# MgZn3O4 (P3m1): biaxial strain in the (11-20) plane needed for a chosen strain normal to the plane

Target: a strain normal to the plane of -1.241 % for MgZn3O4 (P3m1), within 0.300 %, to be reached by adjusting the biaxial strain in the (11-20) plane. Runs use PBEsol in the unnamed plane-wave code. The settings open to us are limited to -2.4, -1.2, +1.2 and +2.4 %.

The first run, at -1.2 %, gives 1.363 %. Next run: +2.4 %, chosen because the value is too high and a crystal that is stretched in a plane usually gets thinner across it. It gives -2.435 %.

A straight line through the last two runs reaches the target at about +1.3 %. The nearest available setting is +1.2 %, which gives -1.272 %. This is within the tolerance, so the search ends.